The Fermi velocity of SnAs (rock salt) depends on the pressure. We seek the setting that gives 15.45 ×10⁵ m/s, within 0.03 ×10⁵ m/s, using calculations with PBEsol+SOC in FLEUR. The structures on which these results rest had been relaxed with PBEsol beforehand. Calculations are available only at the following settings: 0, 1, 2, 3 and 4 GPa.

At 0 GPa, the initial run gives 14.93 ×10⁵ m/s.

The first run was placed at one end of the range of settings, and its result came out too low. Only settings on one side are left to try, so the search moves to 2 GPa, which gives 15.21 ×10⁵ m/s.

A linear estimate from the last two results places the target near 3.7 GPa. We therefore run at 4 GPa, the nearest setting available, and obtain 15.45 ×10⁵ m/s.

This value is close enough to 15.45 ×10⁵ m/s, and the search is complete after three runs.